Which share of Cs replaced by Rb puts the refractive index of CsO (Immm) at 1.785, allowing 0.007 either way? Runs with PBEsol in VASP 6.6.1 provide the answer. Runs were possible at a fixed set of values, namely 0, 25, 50, 75 and 100 %.

A first run at 50 % returns 1.743. That is too low. A single run does not show which way to go, so a second run follows at 75 %. It gives 1.708.

Drawing a straight line through the last two results points to about 20 %. The closest setting we can use is 25 %. It gives 1.781. That counts as a match for 1.785. The search stops after three runs.